# Selecting from crystals that contain oxygen by degree of spin polarisation near the Fermi level

Which of 15 crystals that contain oxygen has a degree of spin polarisation near the Fermi level of 41.3 %, within 4.0 %? The search answers this by calculating one candidate at a time with AM05 in SIESTA. For each candidate, the volume per atom is already known from previous calculations. The table collects these values.

| candidate | structure | volume per atom (Å³) |
|---|---|---|
| Sr2HfRuO6 | I4/m | 12.8 |
| FeRuBi2O6 | R3 | 12.2 |
| BaRu2PbO6 | Imm2 | 12.5 |
| Ti2FeRuO6 | R3 | 10.2 |
| Fe2RuBiO6 | R3 | 11.4 |
| Al2RuBiO6 | R3 | 10.5 |
| TiBO3 | R-3c | 9.2 |
| BaCaRu2O6 | Imm2 | 12.1 |
| TaRuSn2O6 | Pmm2 | 12.8 |
| VSnO4 | Cmmm | 11.2 |
| VBO3 | R-3c | 8.8 |
| SrMnNO2 | P4/mmm | 11.0 |
| BeNiO2 | P3m1 | 8.4 |
| SrFeNO2 | P4/mmm | 11.1 |
| LaVO3 | R-3c | 11.7 |

Within crystals that contain oxygen, the degree of spin polarisation near the Fermi level is mostly lower where the volume per atom is larger. This rule from earlier results directs the search.

SrFeNO2 is calculated first. It gives 12.5 %.

The value is below the target. The next candidate should have a smaller volume per atom. Ti2FeRuO6 has 10.2 Å³, and it gives 92.6 %.

The last two results define a straight line. It reaches the target at a volume per atom of about 10.8 Å³. SrMnNO2 is nearest among those left, at 11.0 Å³, and it gives 39.4 %.

This value is close enough to the target. No further crystal is checked.